We want a crystal with a Debye temperature of 275 K, within 10 K, from a list of 12 crystals of the CsCl type. Method: PET-OMat-S, program: UPET, one candidate per run. The candidates with their known mean atomic mass:

```
candidate  mean atomic mass (u)
ScCd                       78.7
CaAg                       74.0
InRu                      107.9
TaCu                      122.2
BeNi                       33.9
HfCu                      121.0
MnRu                       78.0
TiNi                       53.3
LaCd                      125.7
LuHg                      187.8
AlPd                       66.7
TiOs                      119.0
```

For crystals of the CsCl type, past results show mean atomic mass and Debye temperature mostly moving in opposite directions: a higher mean atomic mass, a lower Debye temperature. That steers the search.

First candidate: AlPd, with a Debye temperature of 353 K. Too high, so we chose ScCd, with a higher mean atomic mass of 78.7 u. It gives 278 K. So this crystal is the one the search was after. Done after two runs.